We want to find the biaxial strain in the (0001) plane at which Ga5In3Se6S2 (P3m1) has a mean nearest-neighbour distance of 2.527 Å, give or take 0.001 Å. To do so, we run calculations with rev-vdW-DF2 in VASP. The calculations can only be carried out at a fixed set of settings, namely -1, 0, +1 and +2 %.

At 0 %, the starting point, the result is 2.518 Å. With the current result too low, physics offers a clear hint: stretching a crystal usually moves its atoms apart. Following that hint, the search moves to +2 %, which gives 2.535 Å. A linear estimate from the last two runs puts the target near +1.1 %. The nearest setting we can use is +1 %, and it yields 2.527 Å. That result lies within the tolerance, and the search ends here, after three runs.